**Target longitudinal speed of sound among crystals of space group P3m1**

The 11 crystals of space group P3m1 are searched for a longitudinal speed of sound of 5.693 km/s, within 0.100 km/s, by calculating one candidate at a time with SevenNet-l3i5 in SevenNet. For each candidate, the mean nearest-neighbour distance from earlier calculations is as follows.

```
candidate  mean nearest-neighbour distance (Å)
Si5Ge6Sn                                2.4459
NbMo3CN3                                2.1929
GaCuSO                                  2.1230
ScIn3N4                                 2.1546
Ga2SbAs                                 2.5402
ScInO3                                  2.1370
Zn3TeSeS                                2.4663
Al3CuAg                                 2.5505
SrAl2GaAs                               2.7155
ZrHfWN3                                 2.1951
HfTiCN                                  2.2175
```

For crystals of space group P3m1, earlier results link a larger mean nearest-neighbour distance mostly to a lower longitudinal speed of sound. The search uses this to choose candidates. Ga2SbAs comes first and gives 3.760 km/s. Too low, hence a smaller mean nearest-neighbour distance. ZrHfWN3, at 2.1951 Å, gives 5.753 km/s. This crystal meets the target 5.693 km/s within the tolerance and ends the search after two runs.